To find the biaxial strain in the (001) plane at which TiNi (P4/nmm) had a volume per atom of 13.284 Å³, within 0.020 Å³, a series of PBEsol calculations was run in Quantum ESPRESSO. Only the settings 0, +1, +2 and +3 % were available for the runs.

The search began at +3 %, which gave 13.572 Å³. The value so far was too high. Since stretching a crystal usually gives it more volume, the next run used +1 %, which gave 13.281 Å³. The result lay within the tolerance of the target, so the search for 13.284 Å³ was complete after two runs.